We searched for the biaxial strain in the (001) plane that gave Li2CdSiO4 (C2/m) a mean nearest-neighbour distance of 1.8856 Å, within 0.0010 Å. The calculations used PET-OMAD-S in UPET. We could run the calculations at -2.4, -1.2, 0, +1.2 and +2.4 % and at no other settings.

We started at -1.2 %. The result was 1.8920 Å. Stretching a crystal usually moves its atoms apart. The value so far was too high, so this fixed the side to search. We ran -2.4 % and obtained 1.8856 Å. The result was close enough to the target of 1.8856 Å. The search ended after two runs.